Selecting from crystals of space group I-4m2 by band gap

The band gap should be 3.19 eV, within 0.10 eV. Candidates: 10 crystals of space group I-4m2, calculated in turn with HSE06 in VASP 6.6.1. Structures were relaxed beforehand with PBE.

The table lists the mean atomic mass, known beforehand, for each candidate.

| candidate | mean atomic mass (u) |
|---|---|
| AlGa4N5 | 37.6 |
| AlIn2Sb3 | 103.7 |
| GeSb2S4 | 63.5 |
| GaP | 50.3 |
| NbAlSi2O8 | 25.3 |
| AlIn2SbN2 | 67.7 |
| Hg5TeS4 | 125.9 |
| Hg5TeSe2S2 | 135.3 |
| Be4CdSe5 | 54.3 |
| Zn3Te2S | 80.6 |

In earlier results for crystals of space group I-4m2, mean atomic mass and band gap mostly move in opposite directions: a higher mean atomic mass goes with a smaller band gap. The next candidate is chosen on that basis. The search starts at GaP, which gives a band gap of 0.00 eV. Too low, so a crystal with a lower mean atomic mass is next: NbAlSi2O8 (mean atomic mass 25.3 u). It gives 4.70 eV. A linear estimate puts the target at a mean atomic mass of about 33.3 u. AlGa4N5 comes nearest with 37.6 u and yields 3.21 eV. That is within the tolerance around the target of 3.19 eV, so this crystal is the answer. The search took three runs.